## Screening crystals that contain tantalum for a chosen longitudinal speed of sound

Our goal is a crystal with a longitudinal speed of sound of 5.54 km/s, allowing 0.10 km/s either way. There are 13 crystals that contain tantalum to choose from, and each calculation, done with PET-OMat-S in UPET 0.3.1, covers one of them. The table below lists the mean nearest-neighbour distance of each candidate, known from earlier calculations.

| candidate | mean nearest-neighbour distance (Å) |
|---|---|
| TaNb3PN3 (Pm) | 2.286 |
| TaNb3AsP3 (Cm) | 2.549 |
| Hf2TaW2C5 (C2/m) | 2.199 |
| TaVC2 (P4/mmm) | 2.168 |
| TaMoC2 (P4/mmm) | 2.212 |
| HfTa2N3 (P2/m) | 2.211 |
| TiTaCo3Ru3 (P4mm) | 2.594 |
| Hf6TaC4N3 (R3m) | 2.267 |
| TaW2Mo (Cmm2) | 2.744 |
| TiTaN2 (Imm2) | 2.192 |
| TaNb (CsCl type) | 2.874 |
| TiTa2Nb2WN6 (P-6) | 2.074 |
| TaNb3 (Fm-3m) | 2.875 |

This trend holds for crystals that contain tantalum in earlier results: a larger mean nearest-neighbour distance mostly comes with a lower longitudinal speed of sound. It helps us decide which candidate to try. First up is TaNb3AsP3, with a result of 6.36 km/s. Too high a result points to a larger mean nearest-neighbour distance, and TaW2Mo, at 2.744 Å, is calculated next, yielding 4.94 km/s. Using a linear estimate through the last two points, we aim for a mean nearest-neighbour distance of about 2.662 Å. That leads us to TiTaCo3Ru3, with 2.594 Å, and the result is 5.57 km/s. This crystal meets the target, and we have found it after three runs.